## Target elastic constant C13 among crystals of space group I4/mmm

We look among 12 crystals of space group I4/mmm for an elastic constant C13 of 147 GPa within 5 GPa, calculating one candidate after another with SevenNet-l3i5 in SevenNet 0.13.0. Each candidate's formation energy, taken from earlier calculations, is listed below.

| candidate | formation energy (eV/atom) |
|---|---|
| In2TeO2 | -0.973 |
| Nb2S5 | -0.500 |
| BaCaAs | -0.787 |
| Na2PbO2 | -0.966 |
| Co2NiAg | 0.311 |
| TiTa2V2C5 | -0.586 |
| Mg3Cu2O5 | -1.796 |
| HfH2 | -0.476 |
| Na4ZnTe2Cl2 | -1.077 |
| NbPt8 | -0.389 |
| Sr2SiO4 | -2.783 |
| Cs2RbF3 | -2.681 |

Among crystals of space group I4/mmm, a higher formation energy has mostly gone with a higher elastic constant C13 in earlier results, and the choice follows this.

1. The first run, for Cs2RbF3, gives 11 GPa.
2. Below the target, so a higher formation energy is needed: BaCaAs, at -0.787 eV/atom, gives 18 GPa.
3. Too low. Next is Co2NiAg, whose formation energy is higher (0.311 eV/atom). Result: 145 GPa.

Co2NiAg gives 145 GPa and meets the target. Total: three runs.